Target: a volume per atom of 13.380 Å³, tolerance 0.200 Å³, among 11 crystals that contain nickel. The calculations use PBEsol in CP2K 2026.2 and treat one candidate at a time.

The mean atomic mass of every candidate is already known:

| candidate | mean atomic mass (u) |
|---|---|
| NiMoSi2 (P4/mmm) | 53 |
| NiAuSn2 (P3m1) | 123 |
| AlNiRuW (F-43m) | 93 |
| Zn2Ni3Pd3N2 (P4mm) | 65 |
| CrCoNi2B4 (Pm) | 34 |
| CoNiRuSi6 (Imm2) | 43 |
| Ta2Al3Ni (P6_3/mmc) | 84 |
| LaNi2 (cubic Laves) | 85 |
| GaNi (CsCl type) | 64 |
| Ni2PBr (P-6m2) | 57 |
| ZrNi (Cmcm) | 75 |

Among crystals that contain nickel, earlier results show that a higher mean atomic mass mostly goes with a larger volume per atom. This guides the choice. The first calculation treats Ni2PBr and yields 14.864 Å³. The result exceeds the target. We move to a lower mean atomic mass and pick CoNiRuSi6 (43 u), which gives 13.473 Å³. This crystal is the one the search looks for, and the search ends after two runs.